### Finding the share of K replaced by Rb that gives K2HgO2 (I4/mmm) the right volume per atom

The aim here is to find the share of K replaced by Rb at which the volume per atom of K2HgO2 (I4/mmm) reaches 23.8 Å³, within 0.1 Å³. Calculations with PBEsol in VASP 6.6.1 provide the answer. Runs are available at 0, 25, 50, 75 and 100 % and at no other settings.

Starting at 75 %, the calculation returns 23.4 Å³. This result is below the target, and one run alone cannot show which way the setting should move, so the next run is made at 50 %, giving 22.7 Å³.

Fitting a straight line to the last two points puts the target near 89 %. At 100 %, the nearest setting available, the result is 24.1 Å³. Settings 75 % and 100 % sit next to each other in the available range, and the target of 23.8 Å³ falls between their results. Neither is close enough to count, however. The best that can be offered is 100 %, which gives 24.1 Å³, together with a linear estimate of about 89 % for where the target would be reached.